**Tuning the lattice parameter a of Al2Au (antifluorite) by pressure**

Using PET-OMat-S in UPET, we looked for the pressure at which the lattice parameter a of Al2Au (antifluorite) comes to 5.856 Å, allowing a deviation of 0.010 Å. Calculations are available only at 0, 4, 8, 12 and 16 GPa, so the answer is limited to these settings.

A first calculation at 0 GPa yields 6.049 Å. So far the result is too high. Because pressure usually shortens the lattice parameters, the search continued with 8 GPa and obtained 5.925 Å.

From a straight line through the two latest points, the target should lie at about 12.5 GPa. The closest setting, 12 GPa, gives 5.862 Å. That is close enough to the target, 5.856 Å, and the search stops here after three runs.

For reference, the runs just described are summarised below in the order in which they were performed.

| pressure (GPa) | a (Å) |
|---|---|
| 0 | 6.049 |
| 8 | 5.925 |
| 12 | 5.862 |